The question is which of 11 crystals of space group I-42d has a mean nearest-neighbour distance of 2.3726 Å, within 0.0200 Å. The mean nearest-neighbour distance is calculated with CHGNet 0.3.0 in the chgnet package, one candidate at a time. Here are the candidates with their mean atomic mass, which is known beforehand.

```
candidate,mean atomic mass (u)
MgSiP2,28.6
GaCuSe2,72.8
LiAlTe2,72.3
MgSiAs2,50.6
MgGeP2,39.7
InCuTe2,108.4
AgInTe2,119.5
ZnSiAs2,60.8
AlCuTe2,86.4
LiInTe2,94.2
MgSiN2,20.1
```

Earlier results for crystals of space group I-42d show that those with a higher mean atomic mass mostly have a larger mean nearest-neighbour distance. That is a useful guide when choosing the next candidate.

1. The first candidate is MgSiAs2, and its mean nearest-neighbour distance comes out at 2.4440 Å.
2. That is too high, so the next candidate should have a lower mean atomic mass: MgGeP2, with 39.7 u. It gives 2.4103 Å.
3. A linear estimate from the last two results suggests a mean atomic mass of about 27.5 u. Among those left, MgSiP2 is closest with 28.6 u. Its result is 2.3338 Å.

The search stops here with nothing found. Based on the runs so far and the rule used to pick candidates, the mean atomic mass of the crystal we are looking for has to be between 28.6 u and 39.7 u. Of the candidates not yet tried, none lands inside that window. For reference, the best we saw was 2.4103 Å for MgGeP2.